## A search over the biaxial strain in the (0001) plane for a target mean nearest-neighbour distance of Zr4Ti2NbN7 (R-3m)

Using MACE 0.3.16 at the MACE-MPA-0 level, I search for the biaxial strain in the (0001) plane that brings the mean nearest-neighbour distance of Zr4Ti2NbN7 (R-3m) to 2.2295 Å, with a tolerance of 0.0008 Å. I could only run calculations at -1, -0.5, 0, +0.5 and +1 %, so the answer is restricted to these settings.

I start at 0 % and obtain 2.2256 Å. At this point my result was too low. It is known that stretching a crystal usually moves its atoms apart, so the next setting I chose was +0.5 %, and it yielded 2.2296 Å. This matches the target of 2.2295 Å within the tolerance, so I stopped the search after two runs. By interpolation between the runs, a value of exactly 2.2295 Å corresponds to roughly +0.487 %.